At what pressure does AlGa2Sb3 (Imm2) get a mean nearest-neighbour distance of 2.599 Å, within 0.004 Å? Calculations with PET-MAD-S 1.6+D3(BJ) in UPET 0.3.1 answer that. Settings other than 0, 1.5, 3, 4.5 and 6 GPa could not be run, so only those values are covered.

First try: 0 GPa, which gives 2.646 Å. Given that pressure usually brings the atoms closer together and that the result is too high, 1.5 GPa is next. That run returned 2.622 Å. The last two results, joined by a straight line, hit the target at roughly 2.9 GPa. So next is 3 GPa, giving 2.601 Å. That is within tolerance of the target, so the search stops here.